## Biaxial strain in the (100) plane required for a given band gap of Al5Ga3N8 (P-4)

Target: band gap of Al5Ga3N8 (P-4) equal to 3.055 eV ± 0.007 eV, varying the biaxial strain in the (100) plane. Method: PBE, run in VASP 6.6.1. Runs can be performed at -3.6, -2.4, -1.2 and 0 %, and at no other setting.

The search begins at 0 %, where the value obtained is 3.007 eV.
With -2.4 %, the next run gives 3.111 eV. This setting was chosen because the first run, made at the outermost available setting, gave a value below the target, which leaves settings on one side only.
A straight line through the two most recent runs puts the target at roughly -1.1 %. The next run uses -1.2 %, the closest possible setting, and yields 3.059 eV.
The result lies within the tolerance, so the search ends here.